The task for MgNi2P (Pnma) is to find the strain along [001] under uniaxial stress that brings its volume per atom to 12.56 Å³, within 0.01 Å³, using PET-MAD-S 1.6 calculations in UPET. Of all possible settings, only -1, -0.5, 0, +0.5 and +1 % can be used in a run.

First run at 0 %: 12.54 Å³.

Result too low at this point. It is known that stretching a crystal usually gives it more volume. Following that, +0.5 % was tried and gave 12.56 Å³.

Close enough to 12.56 Å³. Done after two runs.